# Screening of crystals that contain molybdenum for a target density of states near the Fermi level

Calculations with LDA in VASP are performed on one candidate at a time to find which of 8 crystals that contain molybdenum has a density of states near the Fermi level of 0.46 states/eV per atom, within 0.01 states/eV per atom. Prior to these calculations, the structures were relaxed with PBE+D3(BJ). For all candidates the mean atomic mass is available beforehand, as given below.

| candidate | structure | mean atomic mass (u) |
|---|---|---|
| ZrMoPBr | Pmm2 | 75 |
| ZrMoPI | Pmm2 | 86 |
| ReMoS4 | P-6m2 | 68 |
| ReMoTe4 | P-6m2 | 132 |
| MoSnSe3S | P3m1 | 81 |
| NbMo2S6 | Cm | 53 |
| TaMoS4 | P-6m2 | 68 |
| NbMoS4 | Cm | 53 |

Earlier results indicate that, within crystals that contain molybdenum, the density of states near the Fermi level mostly rises with the mean atomic mass: those with a higher mean atomic mass have a higher density of states near the Fermi level. The search was directed on this basis.

The first candidate is NbMo2S6, for which a density of states near the Fermi level of 0.36 states/eV per atom is obtained.

The result lies below the target. Accordingly, MoSnSe3S, whose mean atomic mass of 81 u is higher, is calculated next and gives 0.36 states/eV per atom.

The value is too low, and ZrMoPI, having a higher mean atomic mass of 86 u, is therefore examined. It gives 0.55 states/eV per atom.

After three runs, the search was concluded without a match. A mean atomic mass between 81 u and 86 u is indicated for the sought crystal by the guiding rule and the data collected, but no untried candidate lies within that range. The nearest result was that of ZrMoPI, 0.55 states/eV per atom.